The aim is to find a crystal among 10 crystals that contain chromium whose Sommerfeld coefficient is 2.5 mJ/(K²·mol of atoms), accurate to 0.2 mJ/(K²·mol of atoms). Candidates are run one at a time with PBEsol+DMFT in w2dynamics 1.1.5 on the bands of Quantum ESPRESSO 7.5. The crystal structures were relaxed beforehand with r2SCAN. The DMFT results are for the paramagnetic state at 600 K.

Earlier calculations provide the maximum instantaneous d-shell moment for every candidate, shown here.

```
candidate          max. instantaneous moment of a d shell (μB)
Mg2CrMoN4 (P-3m1)                                         1.87
Cr4BC (I422)                                              1.90
ZnCr4Ga (P4/nmm)                                          2.26
TaCrN (P4/nmm)                                            1.87
MgCr4Ga (P4/nmm)                                          2.47
VCrB4 (Pmma)                                              2.15
Cr3Ge (P6_3/mmc)                                          1.96
Cr3Rh5 (Amm2)                                             2.78
Ta2CrRuN2 (P4mm)                                          2.20
CrB3 (R-3m)                                               1.85
```

In earlier work on crystals that contain chromium, the Sommerfeld coefficient has generally been larger where the maximum instantaneous d-shell moment is larger, so we pick candidates with that in mind.

The search begins with MgCr4Ga, giving 5.5 mJ/(K²·mol of atoms). The result is too high. Choosing a smaller maximum instantaneous d-shell moment, we take VCrB4, whose maximum instantaneous d-shell moment is 2.15 μB, and get 4.2 mJ/(K²·mol of atoms). Too high, then, so we look for a smaller maximum instantaneous d-shell moment and pick Cr4BC (1.90 μB). The result is 2.5 mJ/(K²·mol of atoms). The result meets the target of 2.5 mJ/(K²·mol of atoms), so this is the crystal we wanted.